# Searching crystals of space group C2 for a target effective electron mass

Which of 11 crystals of space group C2 has an effective electron mass of 0.48 mₑ, within 0.02 mₑ? The effective electron mass is determined for one candidate at a time with the unnamed plane-wave code using r2SCAN.

As a starting point, the band gap of every candidate is available from earlier calculations, and these values are given in the following table.

```
candidate    band gap (eV)
ZnSi2SnO7             3.89
Li2In2SeS3            2.50
SiGeSn2O8             3.37
Si4Ge3CO16            5.29
Li2Al2SeS3            3.84
Na3LiNb4O12           4.19
Si3SnO8               4.27
Li2Ga2SeS3            3.35
Cu2B2SeS3             1.80
Al2GaAg3Se6           0.95
Zn2Sn2AsP3            0.99
```

Among crystals of space group C2, earlier results indicate that a larger band gap mostly goes together with a larger effective electron mass, which served as a guide in selecting the next candidate.

Beginning with Al2GaAg3Se6, one obtains an effective electron mass of 0.14 mₑ. Too low a result leads next to Cu2B2SeS3, whose band gap of 1.80 eV is larger, and the calculation gives 0.44 mₑ. As the result falls short of the target, the search turns to a crystal with a larger band gap, namely Li2In2SeS3 (2.50 eV), and obtains 0.30 mₑ. Contrary to the guiding rule, the result for Li2In2SeS3 lies further from the target, so factors other than the band gap also play a part. Since the target is undershot, the next candidate is Li2Ga2SeS3, whose band gap is larger at 3.35 eV, and it returns 0.35 mₑ. Because the last value is too low, SiGeSn2O8 is chosen next for its larger band gap of 3.37 eV, yielding 0.48 mₑ. As this result meets the target within the tolerance, this crystal is the one being looked for, and the search was complete after five runs.